Finding the biaxial strain in the (0001) plane that gives BN (P6_3/mmc) a chosen band gap

This section determines the biaxial strain in the (0001) plane that brings the band gap of BN (P6_3/mmc) to 3.613 eV within 0.020 eV. The calculations use rev-vdW-DF2 in VASP 6.6.1. We can run the calculation only at -1.5, 0, +1.5 and +3 %.

At 0 %, the starting point, the calculation yields 3.487 eV. This value is too low, and one run does not tell us which way to go, so we add a second run at +1.5 %. It gives 3.367 eV. A linear estimate from the last two runs places the target near −1.6 %. We run at −1.5 %, the closest available setting, and obtain 3.608 eV. The result is close enough to the target of 3.613 eV, so no further run is needed.